Tuning the minimum direct gap of BaMg2P2 (P-3m1) by biaxial strain in the (0001) plane

For BaMg2P2 (P-3m1), we seek the biaxial strain in the (0001) plane giving a minimum direct gap of 2.557 eV, with a tolerance of 0.004 eV, from HSE06@PBE calculations carried out in GPAW 26.7.0. Prior to these calculations, the structures were relaxed with PBEsol. Calculations are available only at 0, +0.75, +1.5 and +2.25 %.

A first run at 0 % returns 2.528 eV. Starting from an extreme setting, the first run fell short of the target. With one side of the range excluded, +0.75 % was chosen next and gave 2.558 eV.

The result meets the target of 2.557 eV within the tolerance, ending the search after two runs. Interpolation between the runs places the exact value of 2.557 eV at about +0.725 %.